Using SevenNet-0 in SevenNet, we look through 17 crystals that contain lanthanum one by one for a Debye temperature of 537 K, within 10 K.

The table below lists the mean nearest-neighbour distance for each candidate, taken from earlier calculations.

\begin{tabular}{lr}
\hline
candidate & mean nearest-neighbour distance (Å) \\
\hline
LaGdY10 (Cm) & 3.578 \\
LaSc2TiO6 (P-3m1) & 2.105 \\
La2TaSbO8 (Cm) & 2.049 \\
LaScAl2O6 (P-3m1) & 1.947 \\
Ba2LaVO6 (C2/m) & 2.148 \\
La2AlRuO6 (R-3) & 2.037 \\
La3TiAl2O9 (Cmmm) & 2.052 \\
La3Y3Nb2O14 (Pm) & 2.132 \\
LaScAl4 (Pmma) & 2.883 \\
LaLuTa2O8 (C2) & 1.984 \\
La4SeSO4 (P2/m) & 2.541 \\
SrLaBi (Imm2) & 3.394 \\
La2ScAlO6 (C2/m) & 2.041 \\
NaLaSn2O6 (P4/mmm) & 2.197 \\
LaZnGa (P-6m2) & 2.849 \\
Ba2LaPO6 (Fm-3m) & 2.070 \\
NaLaZr2O6 (P4/mmm) & 2.241 \\
\hline
\end{tabular}

In earlier work on crystals that contain lanthanum, the Debye temperature has generally been lower where the mean nearest-neighbour distance is larger, so we pick candidates with that in mind.

For La3Y3Nb2O14, the first candidate, the calculated Debye temperature is 456 K. The value falls short of the target, which points to a smaller mean nearest-neighbour distance. The next candidate is LaScAl2O6, with 1.947 Å, giving 541 K. That matches the target of 537 K, and the search stops after two runs.